## Search among crystals of three elements for a crystal with a prescribed mean nearest-neighbour distance

The question addressed was which of 15 crystals of three elements attains a mean nearest-neighbour distance of 2.676 Å, within 0.040 Å. The mean nearest-neighbour distance was calculated successively for single candidates, using PET-OMat-S with UPET.

Known values of the mean atomic mass for the candidates are listed as follows.

| candidate | mean atomic mass (u) |
|---|---|
| CaAs2C (R-3m) | 50.5 |
| HfCoF6 (Fm-3m) | 43.9 |
| Co3Ni4Cu3 (P3m1) | 60.2 |
| Zn4Se3S (Pm-3m) | 66.3 |
| LiAgPd2 (Heusler) | 81.9 |
| TlSbS2 (R-3m) | 97.6 |
| Co5Ni4Pt (P3m1) | 72.5 |
| LuCrO3 (Pnma) | 55.0 |
| Hg5Te4Se (I-4m2) | 159.2 |
| ZnCd5Te6 (P3m1) | 116.1 |
| Ca2AsBr (P3m1) | 58.7 |
| Al5Cu4Ir3 (Cmm2) | 80.5 |
| YGaN2 (P-3m1) | 46.7 |
| MnWC2 (Amm2) | 65.7 |
| CdHg4Se5 (I-4m2) | 131.0 |

Earlier results for crystals of three elements show that those with a higher mean atomic mass mostly have a larger mean nearest-neighbour distance. This is used to guide the choice of candidates.

For ZnCd5Te6, calculated first, the result was 2.819 Å.

The value exceeds the target. Accordingly, LiAgPd2, whose mean atomic mass is lower at 81.9 u, was calculated next and yielded 2.721 Å.

Drawing a straight line through the previous two results pointed to a mean atomic mass of about 66.2 u. Among those left, Zn4Se3S (66.3 u) was closest. Its result was 2.660 Å.

This crystal is therefore the one that was sought, and the search is ended.